We need the biaxial strain in the (0001) plane that brings the band gap of Li4NCl (R-3m) to 1.625 eV, within 0.004 eV. Runs are made with LDA in GPAW. The run grid is fixed at -1, -0.5, 0, +0.5 and +1 %. Points between these settings cannot be run.

Run 1 at +0.5 % gives 1.643 eV.

Too high, and one point cannot show the trend. Second run at +1 %: 1.662 eV.

By a straight line through the last two results, the target lies at about +0.03 %. Closest setting: 0 %. It gives 1.623 eV.

The result is close enough to 1.625 eV. The search ends here, after three runs.